At which biaxial strain in the (0001) plane does the density of CdH2O2 (P-3m1) reach 4.924 g/cm³, give or take 0.007 g/cm³? Calculations with PBE+D3(BJ) in GPAW 26.7.0 can answer that. The possible settings are -2.4, -1.6, -0.8 and 0 %. Runs at other values are not an option.

We start at 0 % and get 4.878 g/cm³. Physics gives a clear hint here, since stretching a crystal usually lowers its density. As the value so far is too low, the next step is −0.8 %, which yields 4.923 g/cm³. This is close enough to the target of 4.924 g/cm³, and the search stops.